The aim was to find which of 9 crystals that contain sulfur has an effective electron mass of 0.57 mₑ, within 0.02 mₑ. Candidates were calculated one after another using PBE in CP2K 2026.2.

The table below lists the minimum direct gap of each candidate, taken from earlier calculations.

| candidate | structure | minimum direct gap (eV) |
|---|---|---|
| Cd6TeSe3S2 | C2 | 0.512 |
| BaPb3Se2S2 | R-3m | 0.882 |
| NaYS2 | R-3m | 3.158 |
| Cd8Te3Se2S3 | Pm | 0.340 |
| ZnHgS2 | P3m1 | 0.361 |
| Mg3Se2S | Imm2 | 2.435 |
| Rb2S3 | Cmc2_1 | 1.292 |
| GeSnSb4S8 | Cm | 0.547 |
| LuVS4 | I4_1/amd | 0.687 |

For crystals that contain sulfur, earlier results indicate that the effective electron mass is mostly larger where the minimum direct gap is larger. The choice of candidates follows this trend.

The first calculation, for LuVS4, gave 0.54 mₑ. Since the value was below the target, we chose a crystal with a larger minimum direct gap. The choice was BaPb3Se2S2, at 0.882 eV, which gave 0.20 mₑ. Contrary to the rule of thumb, BaPb3Se2S2 moved the result away from the target. Factors other than the minimum direct gap must also play a part. To raise the result, the next candidate needed a larger minimum direct gap. Mg3Se2S, with 2.435 eV, gave 0.20 mₑ. The last result fell short of the target. We therefore moved to a larger minimum direct gap and calculated NaYS2 (3.158 eV), obtaining 0.58 mₑ. It is therefore the crystal that was looked for. The search required four runs.